Setting biaxial strain in the (001) plane to reach a chosen minimum direct gap in NaLaTi2O6 (I-42m)

At which biaxial strain in the (001) plane does the minimum direct gap of NaLaTi2O6 (I-42m) reach 2.35 eV, within 0.01 eV? This is determined here through PBEsol+U calculations in Quantum ESPRESSO. The crystal structures had been relaxed beforehand with PBEsol. Results can be obtained at -2.4, -1.2, 0, +1.2 and +2.4 %. Intermediate or additional settings are not available.

The run at 0 % returns 2.42 eV.

The first value lies above the target. To determine which way to proceed, a second calculation is made at +2.4 %, giving 2.29 eV.

From the last two runs, a linear estimate puts the target at approximately +1.3 %. The nearest setting that can be used is +1.2 %, which gives 2.35 eV.

With this result inside the tolerance, the search stops.

The table below lists all runs described above, in the order in which they were carried out.

| strain (%) | minimum direct gap (eV) |
|---|---|
| 0 | 2.42 |
| 2.4 | 2.29 |
| 1.2 | 2.35 |